The task is to find the uniaxial strain along z at which HgS (zinc blende) has a volume per atom of 25.85 Å³, to within 0.05 Å³. I use PBEsol in the unnamed code for the runs. Runs are possible at -3, -2.5, -2, -1.5, -1, -0.5, 0, +0.5, +1, +2, +2.5 and +3 %, and at no settings outside this list.

The run at 0 % comes first and gives 25.36 Å³. The value so far is too low. Since stretching a crystal usually gives it more volume, I moved to +2 %, which gave 25.87 Å³. With that, the target is met and no further runs are needed. An interpolation between the runs puts the exact value of 25.85 Å³ at about +1.922 %.